Adjusting the share of Zn replaced by Mg to set the lattice parameter a of LaZn (CsCl type)

In this section, the share of Zn replaced by Mg was sought at which the lattice parameter a of LaZn (CsCl type) reached 3.830 Å to within 0.010 Å. The runs were made with PBE in the unnamed plane-wave code. No settings other than 0, 25, 50, 75 and 100 % could be used for the runs.

Starting at 25 %, the calculation gave 3.811 Å. As the result lay below the target and the direction was not yet known, a second run was made at 75 %. This gave 3.913 Å. Because the target fell between the results obtained at 25 % and 75 %, the following run was made at 50 %. It gave 3.860 Å. The results for 25 % and 50 %, two neighbouring settings, bracketed the target of 3.830 Å without either lying within the tolerance, so no setting was found. The closest result, 3.811 Å, came from 25 %. A linear estimate put the crossing at about 35 %.